### Screening films with (0001) faces for a target electron affinity

The question here is which of 10 films with (0001) faces has an electron affinity of 3.76 eV, within 0.10 eV. The electron affinity is calculated one candidate at a time with PBE in Quantum ESPRESSO. The table below gives the band gap of the candidates, as obtained in earlier calculations.

\begin{tabular}{lrrr}
\hline
candidate & crystal structure & film & band gap (eV) \\
\hline
GaIn3O6(0001) & – & 10 Å, Ga at the surface & 1.63 \\
SiGe(0001) & R-3m & 19.4 Å, H-capped & 0.80 \\
TiC(0001) & P6\_3/mmc & 8.6 Å & 0.40 \\
ZnSnO3(0001) & R-3 & 14.3 Å & 1.72 \\
Sn(0001) & P6\_3/mmc & 3.9 Å, H-capped & 0.50 \\
InCu3O2(0001) & R-3m & 9.8 Å & 0.15 \\
LiTaO3(0001) & R-3 & 4.8 Å & 4.52 \\
ScAl2GaO6(0001) & – & 9 Å, Sc at the surface & 2.42 \\
MgO(0001) & – & 11 Å, Mg at the surface & 3.32 \\
AlGaO3(0001) & R-3 & 8.9 Å & 3.48 \\
\hline
\end{tabular}

The choice of candidates is guided by earlier results for films with (0001) faces, in which a larger band gap mostly came with a smaller electron affinity.

We start with TiC(0001), which gives 4.06 eV.

This is too high, so a crystal with a larger band gap is next: SiGe(0001), whose band gap is 0.80 eV. It gives 3.77 eV.

This crystal therefore meets the requirement, which completes the search.